## Search across crystals of the WC type for a given shear modulus

Target: a shear modulus of 137.2 GPa, within 8.0 GPa, among 12 crystals of the WC type. Candidates are calculated sequentially with PET-OMat-S in UPET. Earlier calculations give the following values of mean nearest-neighbour distance for the candidates.

| candidate | mean nearest-neighbour distance (Å) |
|---|---|
| MoP | 2.46 |
| WN | 2.21 |
| ErSc | 3.34 |
| HfV | 2.90 |
| WC | 2.21 |
| CoAg | 2.71 |
| WSi | 2.53 |
| WGe | 2.61 |
| CoPt | 2.64 |
| TaN | 2.24 |
| CuIr | 2.67 |
| TaAs | 2.63 |

For crystals of the WC type, earlier calculations indicate that a lower shear modulus mostly accompanies a larger mean nearest-neighbour distance. The candidates are ranked accordingly.

The first candidate is ErSc, with a calculated shear modulus of 27.2 GPa. As the value falls short of the target, a crystal with a smaller mean nearest-neighbour distance is chosen next. This is CoAg, at 2.71 Å, and the result is 43.2 GPa. Too low. The next choice is TaN, whose mean nearest-neighbour distance of 2.24 Å is smaller, and it yields 217.6 GPa. Linear estimate for the mean nearest-neighbour distance at the target: about 2.46 Å. Nearest remaining candidate: MoP, at 2.46 Å, giving 142.0 GPa. This crystal meets the target of 137.2 GPa, which concludes the search after four runs.